This search targets a density of 6.33 g/cm³ (within 0.01 g/cm³) for AlNi (CsCl type), varying the pressure. All runs use PET-OMAD-S in UPET. Runs can be performed at 0, 2.5, 5 and 7.5 GPa, but not at any intermediate setting.

The first calculation, at 0 GPa, yields 6.06 g/cm³. The result so far is too low. Since pressure raises the density, we move to 5 GPa, which gives 6.25 g/cm³. The last two runs suggest, on a straight line, a setting of about 7.1 GPa. We use 7.5 GPa and get 6.33 g/cm³. The result falls within the tolerance, and no further runs are needed.